At which pressure does the lattice parameter c of HfTiS2O2 (Cmmm) come to 3.19 Å, within 0.01 Å? I answered this with PBE+U calculations in VASP 6.6.1. Runs can be done at 0, 4, 8, 12 and 16 GPa and at no other setting.

The first run, at 0 GPa, gave 3.25 Å. At this point the result was too high. It is known that pressure usually shortens the lattice parameters, and that told me which side to search on. The next setting was 4 GPa, with a result of 3.22 Å. A straight line through the last two runs reaches the target at about 8.0 GPa. The nearest setting available is 8 GPa, and it gave 3.19 Å. Since this lies within the tolerance, no further runs were needed. The search took three runs in total.